The question was which strain along [100] under uniaxial stress gave Fe (I4/mmm) a density of 8.578 g/cm³, within 0.009 g/cm³. It was answered with calculations using PBE in Quantum ESPRESSO 7.5. Runs were possible only at the following settings: -1.6, -0.8, 0, +0.8 and +1.6 %.

At 0 %, the first run gave 8.556 g/cm³. At this point the result was too low. It is known that stretching a crystal usually lowers its density. The search therefore moved to -1.6 %, which gave 8.648 g/cm³. The runs at -1.6 % and 0 % enclosed the target. A run at -0.8 %, between them, gave 8.602 g/cm³. The search ended without a setting that met the tolerance. The target of 8.578 g/cm³ lay between the results for the neighbouring settings -0.8 % and 0 %, but neither was close enough. The closer of the two was 0 %, with 8.556 g/cm³. A straight line between the two results reached the target at about -0.38 %.